The aim is to find the thickness of a film with (11-20) faces at which ZrHfN2 (P-6m2) has a density of states near the Fermi level of 0.506 states/eV per atom, to within 0.008 states/eV per atom. The runs use PBE in GPAW 26.7.0. Only the settings 4.8, 6.3, 7.9 and 9.5 Å are available, so the search is limited to these values.

First setting: 6.3 Å. Result: 0.554 states/eV per atom.

Too high so far. To learn which way to move, we add a run at 4.8 Å, which gives 0.664 states/eV per atom.

The last step went the wrong way, so the next run is on the other side, at 7.9 Å. It gives 0.542 states/eV per atom.

We keep going in the same direction, to 9.5 Å, since the last step did not go far enough. The result is 0.510 states/eV per atom.

That result is close enough to the target of 0.506 states/eV per atom, and we stop after four runs.